Which of 13 crystals that contain niobium has a formation energy of −3.4994 eV/atom, within 0.1000 eV/atom? Candidates are calculated one by one with r2SCAN+D3(BJ)-ATM in the unnamed code. For each candidate, earlier calculations have already given the volume per atom:

| candidate | volume per atom (Å³) |
|---|---|
| NbBr4 (C2/m) | 29.326 |
| YNbO4 (P2_1) | 11.889 |
| LiNbS3 (R3c) | 19.147 |
| Nb2Se3 (P2_1/m) | 20.257 |
| ZrNbCN (P4/mmm) | 11.696 |
| KNbO3 (cubic perovskite) | 12.695 |
| KLiNb2O6 (R3m) | 12.658 |
| Nb2Br7Cl (Cm) | 28.888 |
| Ba2NbAlO6 (P4/mmm) | 12.790 |
| KLiTaNbO6 (R3) | 12.374 |
| Hf2NbWO8 (Cm) | 12.915 |
| Zr4NbO10 (Immm) | 10.788 |
| NbMoSe4 (Cm) | 21.296 |

In earlier results on crystals that contain niobium, volumes per atom and formation energies mostly rise together: a larger volume per atom, a higher formation energy. That guides the choice. A first run on ZrNbCN returns a formation energy of −1.2407 eV/atom. The last result is above the target, so the search moves to a smaller volume per atom. Zr4NbO10, with 10.788 Å³, gives −3.4783 eV/atom. With this result, the crystal sought is identified.